## Finding the pressure that gives ZnSnO2 (P4mm) the wanted band gap

The goal is a band gap of 1.866 eV for ZnSnO2 (P4mm), within 0.050 eV. We vary the pressure and calculate each setting with B3LYP in VASP 6.6.1. We relax the crystal structures with rev-vdW-DF2 before these calculations. We can run the calculations only at 0, 2, 4 and 6 GPa.

We begin with 0 GPa, which gives 2.901 eV.

Our first run sits at an extreme setting, and its value comes out too high. Only settings on one side remain, so we try 4 GPa next, which gives 2.178 eV.

A straight line through the last two points meets the target at roughly 5.7 GPa. At 6 GPa, the nearest setting, we get 1.884 eV.

With this result inside the tolerance, the search is complete.